The aim of this search is to find the biaxial strain in the (001) plane at which the strain normal to the plane of Ga3Sb2As (I-4m2) reaches 2.433 %, within 0.300 %. Each run is an LDA calculation in CP2K. No run can be made at settings other than -3, -1.5, +1.5 and +3 %.

The first run, at -1.5 %, gives 1.325 %.

A result that is too low can be corrected with a known relation, namely that a crystal that is stretched in a plane usually gets thinner across it. Following it, the search continues at -3 %, which gives 2.630 %.

That is close enough to the target of 2.433 %, and the search stops after two runs.

Interpolating the results gives about -2.77 % as the setting where exactly 2.433 % would be reached.